It is to be found which of 11 crystals of four elements reaches a band gap of 4.7 eV to within 0.2 eV. For this, mBJ calculations in VASP 6.6.1 are run on one candidate at a time. The structures used here had been relaxed beforehand with r2SCAN. The mean atomic mass of each candidate is already known and is listed below.

| candidate | structure | mean atomic mass (u) |
|---|---|---|
| YAlIn2N4 | Ama2 | 50 |
| BeCd3SeS3 | R3m | 65 |
| Mg2TiSiO6 | R3 | 22 |
| AlIn3Tl2Sb6 | C222 | 126 |
| ZrSnPb2O6 | Cm | 72 |
| YScGa2O6 | P-3m1 | 37 |
| Ba2ZrSnO6 | P4/mmm | 58 |
| Li8GeSnO8 | Amm2 | 21 |
| In4SbAsP2 | Pm | 90 |
| Zn2SiSnO6 | R3 | 37 |
| Zr2HfTiO8 | Cm | 45 |

Among crystals of four elements, a higher mean atomic mass has mostly been found together with a smaller band gap in earlier results. The choice of the next candidate is guided by this. A first calculation was made for BeCd3SeS3, giving 2.8 eV. The value is too low. The search moves to a lower mean atomic mass. For YScGa2O6, with 37 u, the result is 4.8 eV. The target of 4.7 eV is met by this crystal, so the search is ended here.